Which of 11 crystals of space group Ama2 that contain oxygen has a band gap of 5.8 eV, within 0.2 eV? The band gap is calculated with PBEsol in VASP, one candidate at a time.

Earlier calculations provide the mean nearest-neighbour distance for every candidate, as listed in the table.

| candidate | mean nearest-neighbour distance (Å) |
|---|---|
| Al2PbO4 | 1.8383 |
| Sn2PClO4 | 1.8863 |
| Lu2ScTaO7 | 2.0388 |
| Ga2SnO4 | 1.8835 |
| GaCd2AgO4 | 1.9890 |
| In2PbO4 | 2.0800 |
| La2YNbO7 | 2.1091 |
| Fe2PbO4 | 1.9382 |
| SiO2 | 1.6193 |
| Ga2PbO4 | 1.9054 |
| CaCO3 | 1.5020 |

Since earlier results for crystals of space group Ama2 that contain oxygen show that those with a larger mean nearest-neighbour distance mostly have a smaller band gap, the mean nearest-neighbour distance of each candidate offered a guide to where its band gap would lie.

Starting with Al2PbO4, the calculation gives 3.9 eV. The result lies below the target. The next candidate therefore has a smaller mean nearest-neighbour distance: SiO2, at 1.6193 Å, which gives 5.7 eV. The search ends here, as this crystal is the one that was looked for.